KPrH2 (P-3m1): which pressure gives a maximum atomic spin moment of 2.032 μB, to within 0.007 μB? Calculations with PBEsol in the unnamed plane-wave code should answer this. The available settings are 0, 1.5, 3 and 4.5 GPa. No runs are possible between or beyond them.

First run at 0 GPa: 2.081 μB.

An end setting was used first and its value is too high. Only one side is left to search, and 1.5 GPa comes next, with 2.048 μB.

Still short of the target after the last step, so further in the same direction, to 4.5 GPa. Result: 1.976 μB.

The results at 1.5 GPa and 4.5 GPa fall either side of the target. A run at 3 GPa, between them, comes out at 2.014 μB.

Between 1.5 GPa and 3 GPa there is no further setting, and the target of 2.032 μB sits between them. Neither result is within tolerance. Nearest: 1.5 GPa, giving 2.048 μB. Interpolating linearly gives about 2.2 GPa.